Using PET-OMAD-S in UPET, we look for the strain along [1-100] under uniaxial stress at which the uniaxial stress of In2Ni3Se2 (R-3m) equals -0.430 GPa to within 0.090 GPa. We can run the calculation at -1, -0.5, +0.5 and +1 %, and at no other setting.

The first run, at +0.5 %, gives 0.449 GPa. The result so far is too high, and more stretching needs more tensile stress. On that basis the search continues with -1 %, which returns -0.907 GPa. Drawing a straight line through the last two results, we expect the target at about -0.47 %. The nearest setting we can use is -0.5 %, and it gives -0.441 GPa. This meets the target of -0.430 GPa within the tolerance, so no further runs are needed.